NaCoO2 (R-3m): biaxial strain in the (0001) plane required for a target mean nearest-neighbour distance

For NaCoO2 (R-3m), the biaxial strain in the (0001) plane giving a mean nearest-neighbour distance of 2.0299 Å within 0.0009 Å is located with PBEsol calculations in GPAW 26.7.0. Computations were restricted to -0.5, 0, +0.5 and +1 %.

Starting at 0 %, the result is 2.0276 Å. As stretching a crystal usually moves its atoms apart and the result so far is too low, the search moves to +1 %, giving 2.0362 Å. A linear estimate from the last two runs puts the target at about +0.27 %. The nearest setting available is +0.5 %, which gives 2.0319 Å. Between the neighbouring settings 0 % and +0.5 % the result passes the target of 2.0299 Å, yet neither run is within tolerance. The nearest result is 2.0319 Å, from +0.5 %. Interpolating linearly gives about +0.27 % for the target.